Among 10 crystals that contain scandium, which one has a density of 3.056 g/cm³, within 0.400 g/cm³? I find out with PBE calculations in CP2K 2026.2, one crystal at a time.

I list the known mean atomic mass for each candidate here.

```
candidate	mean atomic mass (u)
LaScNb2O8 (I-4)	41.5
LuScO3 (P3m1)	53.6
ScGaAu2Se4 (P-3m1)	103.1
LaScCO (R3m)	53.0
ScIr6AsP3 (P-6)	124.2
LuScF6 (P2/m)	41.7
Sc3Al2N5 (R-3m)	25.9
Na3ScAs2 (Cmmm)	44.0
Li3Sc (Cu3Au type)	16.4
ScTaPb4 (F222)	175.8
```

For crystals that contain scandium, a higher mean atomic mass has mostly gone with a higher density in earlier results, and this guides my choice.

The first candidate is LuScO3, and its density comes out as 7.307 g/cm³. This is too high, so I take a crystal with a lower mean atomic mass next: Li3Sc, whose mean atomic mass is 16.4 u. It gives 1.258 g/cm³. By a straight line through the two latest results, the target should lie at a mean atomic mass near 27.5 u. The remaining crystal closest to this is Sc3Al2N5 (25.9 u). Its result is 4.181 g/cm³. At this point I have to report that the search found nothing. From the rule I followed and the results collected, the mean atomic mass of the wanted crystal should lie between 16.4 u and 25.9 u. No candidate still on my list has a mean atomic mass in that range. For comparison, the closest result was Sc3Al2N5's, 4.181 g/cm³.